**Finding the biaxial strain in the (111) plane that gives MgZnAl4O8 (F-43m) the wanted volume per atom**

The task is to find the biaxial strain in the (111) plane that brings the volume per atom of MgZnAl4O8 (F-43m) to 9.59 Å³, within 0.02 Å³, using PBEsol in VASP. Our options for the calculation are -0.75, 0, +0.75 and +1.5 %. Any answer has to be one of these.

Starting with 0 %, the result is 9.50 Å³. Here is the reasoning. The value is too low, and stretching a crystal usually gives it more volume. Following that, we pick +1.5 % and get 9.70 Å³. From a linear estimate based on the last two runs, the target should be near +0.68 %, so the next run is at +0.75 %, the nearest available, giving 9.60 Å³. Here the result is inside the tolerance, and the search is done after three runs.

Putting it all together, this table has each run in sequence, first to last.

| strain (%) | volume per atom (Å³) |
|---|---|
| 0 | 9.50 |
| 1.5 | 9.70 |
| 0.75 | 9.60 |